**Selecting from crystals of space group C2/m that contain oxygen by volume per atom**

Which of 10 crystals of space group C2/m that contain oxygen has a volume per atom of 12.22 Å³, within 0.40 Å³? The volume per atom is calculated for one candidate at a time with PBE+D3(BJ) in CP2K 2026.2. For each candidate, the table gives the known mean atomic mass.

| candidate | mean atomic mass (u) |
|---|---|
| Al2O3 | 20.4 |
| Bi4PBrO4 | 101.1 |
| Sr2SnPbO6 | 59.7 |
| Lu2AlGaO6 | 54.3 |
| BaBiO3 | 78.9 |
| Li2CdGeO4 | 32.9 |
| BaCa3O4 | 40.2 |
| Bi4SbBrO4 | 110.2 |
| CdCu2SnO4 | 52.8 |
| Bi4AsBrO4 | 105.5 |

Since earlier results for crystals of space group C2/m that contain oxygen show a larger volume per atom mostly where the mean atomic mass is higher, the candidates are chosen with this in mind. Starting with Al2O3, the calculation gives 9.45 Å³. Too low. Moving to a higher mean atomic mass, the next choice is BaCa3O4 (40.2 u), which yields 15.94 Å³. Linear estimate from the last two results: a mean atomic mass of about 28.9 u. Nearest among those left is Li2CdGeO4 with 32.9 u. Its result is 10.38 Å³. After three runs, the search ends without a match. The results and the guiding rule place the mean atomic mass of the wanted crystal between 32.9 u and 40.2 u, but no candidate not yet tried lies in that interval. Closest result: Li2CdGeO4, with 10.38 Å³.